# Pressure needed for a chosen lattice parameter c in GeSn3O4 (Cm)

Goal: find the pressure that gives GeSn3O4 (Cm) a lattice parameter c of 11.34 Å, to within 0.03 Å. Each run is an rVV10 calculation in VASP. Calculations exist for 0, 1, 2 and 3 GPa and for no other settings.

Starting at 0 GPa yields 11.87 Å. So far the result is too high. We know that pressure usually shortens the lattice parameters. This points to 1 GPa, which gives 11.67 Å. A straight line through the last two points gives about 2.7 GPa. The nearest available setting is 3 GPa. It yields 11.35 Å. This is within the tolerance, so the search ends.